From 10 tin-doped crystals, a crystal with a substitution energy of 4.9 eV, within 0.2 eV, is to be found. Candidates are calculated singly with MACE-MPA-0 in MACE.

From previous calculations, the change in volume per atom is available for each candidate. These values are given below.

| candidate | crystal structure | defect | change in volume (%) |
|---|---|---|---|
| MgSiO3 | R-3 | Sn-doped, cell of 70 atoms | 2.51 |
| Al4As3P | Amm2 | Sn-doped, cell of 64 atoms | 0.36 |
| TiAl2O5 | Cmcm | Sn-doped, cell of 48 atoms | 2.26 |
| In2O3 | Ia-3 | Sn-doped, cell of 40 atoms | −0.48 |
| Nb2GaC | P6_3/mmc | Sn-doped, cell of 32 atoms | 1.13 |
| ScAlInN3 | P3m1 | Sn-doped, cell of 24 atoms | −0.38 |
| WSiGe | Cmcm | Sn-doped, cell of 36 atoms | 1.76 |
| CoSi2 | fluorite | Sn-doped, cell of 24 atoms | 6.81 |
| Al3Pt2 | P-3m1 | Sn-doped, cell of 45 atoms | 0.99 |
| AlCuRu | half-Heusler | Sn-doped, cell of 24 atoms | 1.65 |

For tin-doped crystals, earlier calculations indicate that the substitution energy is mostly higher where the change in volume per atom is larger. Candidates are selected with this in mind.

1. The search starts with Sn-doped WSiGe, for which 1.8 eV is obtained.
2. Too low. A larger change in volume per atom is chosen next, that of Sn-doped MgSiO3 (2.51 %), which yields 5.9 eV.
3. A linear estimate from the last two results places the target near a change in volume per atom of 2.33 %. The closest remaining candidate, Sn-doped TiAl2O5 at 2.26 %, yields 4.2 eV.

The search is recorded as unsuccessful after three runs. The change in volume per atom of the wanted crystal should lie between 2.26 % and 2.51 %, as inferred from the results and the rule that guided the search. Among the untried candidates, none has a change in volume per atom in that range. Of the computed crystals, Sn-doped TiAl2O5 came closest, at 4.2 eV.